I sought the biaxial strain in the (0001) plane at which the strain normal to the plane of WS2 (P6_3/mmc) comes to 0.4 % with a tolerance of 0.1 %, running PET-MAD-S 1.6+D3(BJ) calculations in UPET at several settings. Calculations are available only at the following settings: -2.4, -1.2, +1.2 and +2.4 %.

A first calculation at +1.2 % yields -0.4 %. The search has so far produced a value that is too low. As a crystal that is stretched in a plane usually gets thinner across it, the setting to try next is -1.2 %. Its result is 0.4 %. That is close enough to 0.4 %, and the search is complete.